For GaAlN2 (P3m1), we want to find the pressure at which the change in volume per atom comes to −4.01 %, within 0.20 %. We answer this with calculations using PBEsol in VASP. Before we look for an answer, keep in mind that calculations can only be run at a fixed set of settings, namely 3, 6, 9 and 12 GPa.

The search starts at 6 GPa, where the result is −2.85 %. So far the value is too high. To learn which way to move, we need a second point, and we take it at 9 GPa. The result is −4.13 %. That result lies within the tolerance, and we can stop here. The search took two runs. To hit −4.01 % exactly, we would need a setting of about 8.72 GPa, as an interpolation between the runs shows.